**Searching crystals with the zinc-blende structure for a target bulk modulus**

Among 8 crystals with the zinc-blende structure, we look for a bulk modulus of 58.9 GPa within 1.0 GPa, computing each candidate with SCAN in VASP 6.6.1. We take the mean nearest-neighbour distance of each candidate from earlier calculations and collect it in the table below.

| candidate | mean nearest-neighbour distance (Å) |
|---|---|
| AlAs | 2.46 |
| SiGe | 2.40 |
| HgSe | 2.66 |
| ZnO | 1.97 |
| SiSn | 2.61 |
| InAs | 2.64 |
| ZnSe | 2.44 |
| GaAs | 2.45 |

Among crystals with the zinc-blende structure, a larger mean nearest-neighbour distance has mostly gone together with a lower bulk modulus in earlier results, and the search makes use of this. The first candidate is SiSn, and its bulk modulus comes out as 64.4 GPa. This is too high, so we take a crystal with a larger mean nearest-neighbour distance next: InAs, whose mean nearest-neighbour distance is 2.64 Å. It gives 58.3 GPa. That is within the tolerance, so the search has found its crystal.